At which biaxial strain in the (110) plane does the in-plane stress of ZnCdTe2 (P-4m2) reach 1.118 GPa, within 0.100 GPa? This is determined here through PBEsol calculations in the unnamed plane-wave code. Results can be obtained at -2.4, -1.2, +1.2 and +2.4 %. Intermediate or additional settings are not available.

Starting at -2.4 %, the value obtained is -1.343 GPa. At this stage the result is too low. It is known that more stretching needs more tensile stress. The search therefore moves to +1.2 %, where the value is 0.600 GPa. From the last two runs, a linear estimate puts the target at approximately +2.2 %. The nearest setting that can be used is +2.4 %, which gives 1.154 GPa. This lies within the tolerance, and the search ends here.

All runs are summarised in the following table in chronological order.

```
strain (%)  in-plane stress (GPa)
-2.4                       -1.343
1.2                         0.600
2.4                         1.154
```